**Minimum direct gap of NaNbO3 (R3m) as a function of biaxial strain in the (0001) plane**

At what biaxial strain in the (0001) plane does NaNbO3 (R3m) have a minimum direct gap of 3.300 eV, within 0.005 eV? Calculations with PBEsol in VASP 6.6.1 answer this. Calculations are available only at the following settings: 0, +0.8, +1.6 and +2.4 %.

The search begins at 0 %, with a result of 3.229 eV. Too low a value at the very first setting, which lies at one end of the range, leaves settings on one side only. Of these, +1.6 % is tried next and gives 3.303 eV. The search is complete after two runs, since the result lies within the tolerance. For exactly 3.300 eV, interpolating between runs gives a setting of about +1.535 %.